Task: among 13 crystals of space group I-4m2, find one with a bulk modulus of 59 GPa (tolerance 6 GPa). Method: MACE-MPA-0, in MACE 0.3.16, one candidate per run.

Values of formation energy from earlier calculations are as follows.

```
candidate,formation energy (eV/atom)
LaTaGe2O8,-2.4614
CeCuAgGe2,-0.4079
ThHfSi2O8,-3.3954
ZrNiPtSi2,-0.8714
Hg3Te2S,-0.1527
Ga2InSbAs2,-0.2321
Al3SbAs2,-0.3530
In5As2P3,-0.2377
CaNiCuP2,-0.7071
TiMnN,-0.8200
MnMoN,-0.2755
Hf2SiSnO8,-2.9111
TaAl2Ir,-0.4491
```

Among crystals of space group I-4m2, a higher formation energy has mostly gone with a lower bulk modulus in earlier results. The choice of candidate follows this trend. For LaTaGe2O8, the first candidate, the bulk modulus is 170 GPa. Above the target, so the choice moves to a higher formation energy. CeCuAgGe2 (-0.4079 eV/atom) gives 86 GPa. Since the last result is too high, the next candidate has a higher formation energy: Hg3Te2S, at -0.1527 eV/atom, giving 38 GPa. Estimate (straight line, last two results): formation energy of -0.2643 eV/atom. Remaining candidate closest to it: MnMoN, -0.2755 eV/atom. Result: 156 GPa. Too high, so a crystal with a higher formation energy is next: Ga2InSbAs2, with formation energy -0.2321 eV/atom. It gives 51 GPa. The result falls short of the target. Next: In5As2P3, whose formation energy is lower (-0.2377 eV/atom). Result: 63 GPa. The target is 59 GPa, and this crystal meets it. Total: six runs.